# The strain along [0001] under uniaxial stress at which MoSeS (P-6m2) reaches a given transverse strain

At what strain along [0001] under uniaxial stress does the transverse strain of MoSeS (P-6m2) come to 0.024 %, within 0.005 %? This is answered by calculations with LDA, carried out in VASP. The data set contains runs for -1, -0.5, +0.5 and +1 %, and for no other settings.

A first run is made at −1 %. It gives 0.052 %. Because a crystal that is stretched in one direction usually shrinks across it, a value that is too high tells us which side to search next. The next setting is +0.5 %, with a result of −0.021 %. A linear estimate from the last two runs gives about −0.42 %. The next run is therefore at −0.5 %, the nearest available setting, and the result is 0.025 %. This meets the target of 0.024 % within the tolerance. The search took three runs in total.